Runs with r2SCAN+D4 in VASP 6.6.1 search for the pressure that brings the band gap of Al2GaInSb4 (Pmm2) to 0.90 eV, within 0.01 eV. All crystals were relaxed with PBEsol first. Runs are possible only at 0, 1, 2, 3 and 4 GPa.

At 0 GPa, the first result is 0.79 eV. Already at an end of the range, the first run gave a value that is too low. That leaves settings on one side only. Next is 1 GPa, which gives 0.82 eV. The last two results, joined by a straight line, point to about 3.7 GPa. At 4 GPa, the closest setting, the value is 0.90 eV. This lies within the tolerance. Done in three runs.

Below, each run from the text above appears in sequence.

| pressure (GPa) | band gap (eV) |
|---|---|
| 0 | 0.79 |
| 1 | 0.82 |
| 4 | 0.90 |